To identify which of 12 crystals that contain sodium reaches a formation energy of −1.079 eV/atom within 0.100 eV/atom, the formation energy is calculated candidate by candidate with PBE as implemented in Quantum ESPRESSO. For each candidate, the volume per atom obtained in earlier calculations is given in the table below.

```
candidate    structure  volume per atom (Å³)
Na2TiWO6            R3                11.659
NaVS2            P-3m1                18.328
BaNa4S2I2       P4/mmm                35.161
NaLaTi2O6         Amm2                11.981
Na2YAuBr6        Fm-3m                35.165
Na4Tl3Au         P-4m2                26.044
NaLiTi4O8        F-43m                11.319
NaAg4I5           C2/m                30.241
NaPb         CsCl type                28.912
NaLiTi4O6        P-3m1                 9.971
CsRbNa4B2O6       Pmm2                14.731
NaTaO3            Amm2                12.529
```

For crystals that contain sodium, it is known from earlier results that the formation energy is mostly higher where the volume per atom is larger. This relation served as a guide in the search.

The search is begun with NaTaO3, giving −2.634 eV/atom. This result is too low, so a crystal with a larger volume per atom is taken next: Na4Tl3Au, with a volume per atom of 26.044 Å³. It gives −0.171 eV/atom. A straight-line estimate through the latest two results gives a volume per atom of about 21.062 Å³. Of the candidates not yet calculated, NaVS2 lies nearest, at 18.328 Å³, and yields −1.027 eV/atom. This crystal meets the target within the tolerance and is thus the one being looked for.